For TaNb2V2N5 (R3m), the pressure giving a lattice parameter c of 37.0580 Å within 0.0200 Å is sought through PBE calculations in Quantum ESPRESSO 7.5. The accessible settings are limited to 0, 2, 4, 6 and 8 GPa.

We start at 6 GPa and obtain 37.1390 Å.

Physical reasoning sets the next step: pressure usually shortens the lattice parameters. As the value is too high, the search continues at 8 GPa and obtains 37.0683 Å. The result agrees with the target of 37.0580 Å within the tolerance, and the search is complete.